For La2MgNi2 (P4/mbm), the question is which biaxial strain in the (001) plane gives a volume per atom of 21.3 Å³ within 0.1 Å³. Each run is a PET-OMAD-S calculation in UPET. The entries for this crystal cover -1, 0, +1 and +2 % and no other settings.

The first run, at 0 %, gives 21.6 Å³.

The last result is too high. As stretching a crystal usually gives it more volume, the next candidate is −1 %, whose run gives 21.3 Å³.

This value is close enough to 21.3 Å³, so no further runs are needed. Total: two runs.